Using PBEsol in GPAW, we will calculate the maximum zone-centre phonon frequency without LO shift of 16 crystals of four elements one by one until we find one at 549.5 cm⁻¹, allowing a deviation of 30.0 cm⁻¹.

The following table shows the mean atomic mass of each candidate, known in advance.

```json
[
  {"candidate": "KScTi2O6 (P4/mmm)", "mean atomic mass (u)": 27.58},
  {"candidate": "MgCdTeSe (P4/mmm)", "mean atomic mass (u)": 85.82},
  {"candidate": "Na2Ag2TeSe (P4mm)", "mean atomic mass (u)": 78.05},
  {"candidate": "KAg2SbTe4 (I-42m)", "mean atomic mass (u)": 110.87},
  {"candidate": "Mg2ZnCdO4 (P4/mmm)", "mean atomic mass (u)": 36.30},
  {"candidate": "NaCSN (R3m)", "mean atomic mass (u)": 20.27},
  {"candidate": "RbSr2AsI2 (P-6m2)", "mean atomic mass (u)": 98.24},
  {"candidate": "MgZn2HgS4 (P3m1)", "mean atomic mass (u)": 60.49},
  {"candidate": "InBPN (P3m1)", "mean atomic mass (u)": 42.65},
  {"candidate": "MgZnCd2O4 (P3m1)", "mean atomic mass (u)": 47.31},
  {"candidate": "CaGeCS (Pmm2)", "mean atomic mass (u)": 39.19},
  {"candidate": "KBaI2Br (P4/mmm)", "mean atomic mass (u)": 102.03},
  {"candidate": "NbWSi3Ge (P4mm)", "mean atomic mass (u)": 72.27},
  {"candidate": "HfSnSe2S2 (C2)", "mean atomic mass (u)": 86.54},
  {"candidate": "AlGaNiRu (P4mm)", "mean atomic mass (u)": 64.12},
  {"candidate": "LiGaSeS (Pmn2_1)", "mean atomic mass (u)": 46.92}
]
```

Since earlier results for crystals of four elements show that a higher mean atomic mass mostly comes with a lower maximum zone-centre phonon frequency without LO shift, the mean atomic mass gives us a hint about where to look.

First on the list is KBaI2Br, which gives a maximum zone-centre phonon frequency without LO shift of 160.6 cm⁻¹.

Because the result is too low, we choose Na2Ag2TeSe, whose mean atomic mass of 78.05 u is lower. Its result is 165.8 cm⁻¹.

This is too low, so a crystal with a lower mean atomic mass is taken next: MgZn2HgS4, with 60.49 u. It gives 381.4 cm⁻¹.

Next, we draw a straight line through the last two results. It meets the target near a mean atomic mass of 46.80 u, so we take LiGaSeS, the closest remaining candidate at 46.92 u, and get 386.4 cm⁻¹.

That falls short, so the next candidate is Mg2ZnCdO4, with a lower mean atomic mass of 36.30 u. Its result is 550.7 cm⁻¹.

This is the crystal we were looking for, so the search is finished.